At which biaxial strain in the (0001) plane does the mean nearest-neighbour distance of In6Sb5N (P31m) come to 2.530 Å, within 0.002 Å? We answer this with PET-OMAD-S calculations in UPET. We can run the calculation at -3.6, -2.4, -1.2 and 0 %, and at no other setting.

A run at 0 % comes first. It returns 2.540 Å.

The value so far is too high. We know that stretching a crystal usually moves its atoms apart. The next setting is therefore −2.4 %. It gives 2.519 Å.

The linear estimate from the last two runs is about −1.1 %. We run the nearest setting, −1.2 %. The result is 2.529 Å.

This is close enough. The search is complete after three runs.